For Sc5GaN6 (C2/m), we searched for the biaxial strain in the (001) plane that brings the volume per atom to 11.400 Å³, allowing a deviation of 0.030 Å³, using PET-MAD-S 1.6 as implemented in UPET. Runs are available at 0, +1, +2 and +3 % and at no other settings.

The first run, at 0 %, gives 11.028 Å³. The value so far is too low. Since stretching a crystal usually gives it more volume, the next run moved to +2 %, which gave 11.382 Å³. This is within the tolerance of the target value, so the search ends here after two runs.